Which of 11 crystals that contain molybdenum has a Fermi velocity of 4.462 ×10⁵ m/s, within 0.200 ×10⁵ m/s? Candidates are calculated one by one with PBEsol in VASP 6.6.1. The crystal structures used here had been relaxed with PBE. The table lists the known mean atomic mass of each candidate.

| candidate | structure | mean atomic mass (u) |
|---|---|---|
| WMo | R-3m | 139.9 |
| TaWMo2 | Heusler | 139.2 |
| TiMoN2 | P-6m2 | 43.0 |
| WMo | Cmmm | 139.9 |
| HfMoC | P3m1 | 95.5 |
| NbW2Mo | Imm2 | 139.1 |
| ZrW2Mo | P2/m | 138.7 |
| TaWMo | P3m1 | 153.6 |
| TaMoN2 | P-3m1 | 76.2 |
| HfMoN2 | P-6m2 | 75.6 |
| ZrMoN2 | P-6m2 | 53.8 |

Earlier results for crystals that contain molybdenum show that a higher mean atomic mass mostly comes with a higher Fermi velocity. This guides the choice of candidate.

Starting point NbW2Mo, result 7.519 ×10⁵ m/s. This is too high, so a crystal with a lower mean atomic mass comes next: HfMoN2, whose mean atomic mass is 75.6 u. It gives 4.519 ×10⁵ m/s. The result is close enough to 4.462 ×10⁵ m/s, so this crystal is the one. Search finished.